**Biaxial strain in the (0001) plane as a handle on the strain normal to the plane of WSe2 (P6_3/mmc)**

So, for WSe2 (P6_3/mmc), we're looking for the biaxial strain in the (0001) plane where the strain normal to the plane comes out at -0.385 %, within 0.080 %. Each run is an LDA calculation in GPAW 26.7.0. Our options for the calculation are -1.6, -0.8, +0.8 and +1.6 %. Any answer has to be one of these.

Our first run is at -0.8 %, and it returns 0.382 %. We are too high at this point. The physics helps here: a crystal that is stretched in a plane usually gets thinner across it. So we move to +1.6 %, and that gives -0.755 %. Drawing a straight line through these two points, the target falls at roughly +0.82 %. We go to +0.8 %, the closest setting we can use, and get -0.370 %. Close enough to -0.385 %, and the search ends after three runs.